The density of YSc2InN4 (P4/mmm) as a function of biaxial strain in the (001) plane

Calculations with SOGGA, performed in VASP 6.6.1, are used to determine the biaxial strain in the (001) plane at which the density of YSc2InN4 (P4/mmm) equals 5.80 g/cm³ to within 0.01 g/cm³. Calculations are available only at the following settings: -1, 0, +1 and +2 %.

The initial setting is 0 %. This gives 5.88 g/cm³. The result up to this point is too high. Given that stretching a crystal usually lowers its density, the setting +1 % is examined next. It gives 5.80 g/cm³. At +1 % the value of 5.80 g/cm³ meets the target, and the search concludes after two runs.